# Search over strain along [001] under uniaxial stress for a set volume per atom of GeSn5N8 (F-43m)

Aim: find the strain along [001] under uniaxial stress at which GeSn5N8 (F-43m) has a volume per atom of 12.709 Å³ (tolerance 0.010 Å³). Method: SCAN, run in VASP. Only -3, -1.5, 0, +1.5 and +3 % can be run, and nothing else is available.

Began at 0 % and got 12.642 Å³. The result is too low, and stretching a crystal usually gives it more volume. Moved to +1.5 % accordingly, which gives 12.713 Å³. That meets the target of 12.709 Å³ within tolerance. No further runs needed.